Finding the share of O replaced by S that gives WO3 (P6/mmm) a set formation energy

The task was to find the share of O replaced by S that brought the formation energy of WO3 (P6/mmm) to −0.13 eV/atom, within 0.10 eV/atom. Calculations were done with r2SCAN in VASP. The available runs covered 0, 33.3, 66.7, 77.8 and 100 % and no other settings.

Starting at 66.7 %, we obtained −0.83 eV/atom. As the value was too low and the direction unclear, we made a second run at 0 %. The result was −2.27 eV/atom. A straight line through the last two runs reached the target at about 99 %. The nearest available setting was 100 %, which gave −0.09 eV/atom. That result lay close enough to the target of −0.13 eV/atom, so no further runs were made.